Among 12 crystals that contain sulfur, a crystal with an effective hole mass of 0.26 mₑ, within 0.03 mₑ, was sought. Candidates were calculated one after another using PBE in VASP 6.6.1.

The following values of minimum direct gap, one per candidate, came from earlier calculations.

```
candidate	minimum direct gap (eV)
MgZnCd2S4 (I-4)	1.760
TiZnTl2S4 (C2/m)	0.472
Zn2CdHg2S5 (Imm2)	0.553
Zr3PtS8 (R-3m)	0.713
Zn4TeSe2S (P3m1)	0.379
KNaH2S2 (Pm)	2.888
RbLiS2 (P3m1)	1.207
Mg2Zn3Cd2S7 (R3m)	1.506
Zn5Cd5Se8S2 (Cm)	0.641
NaLuS2 (R-3m)	3.243
CaCdSeS (Pmm2)	1.775
Pb2TeS (Pm)	0.616
```

In earlier results for crystals that contain sulfur, a larger effective hole mass was mostly found where the minimum direct gap was larger. This trend guided the search.

1. Starting with Mg2Zn3Cd2S7, the result was 0.54 mₑ.
2. The result was above the target, so the next candidate had a smaller minimum direct gap. This was RbLiS2 (1.207 eV), which gave 1.05 mₑ.
3. The result for RbLiS2 did not follow the rule of thumb and moved away from the target. Minimum direct gap was evidently not all that mattered, and further candidates were calculated. To bring the value down toward the target, Zn4TeSe2S was taken next for its smaller minimum direct gap of 0.379 eV. The result was 0.24 mₑ.

The search ended with Zn4TeSe2S, which gave 0.24 mₑ and met the target of 0.26 mₑ.